At which biaxial strain in the (010) plane does the in-plane stress of Sn5TeSe2S2 (Imm2) come to 1.708 GPa? The tolerance is 0.200 GPa. Runs are done with PBEsol in VASP 6.6.1. The available settings are -1.5, -0.75, +0.75 and +1.5 %. No others can be run.

The first run is at +0.75 %. It gives 0.894 GPa. The value so far is too low. It is known that more stretching needs more tensile stress. So the next setting is +1.5 %. It gives 1.632 GPa. This is close enough. The search is complete after two runs.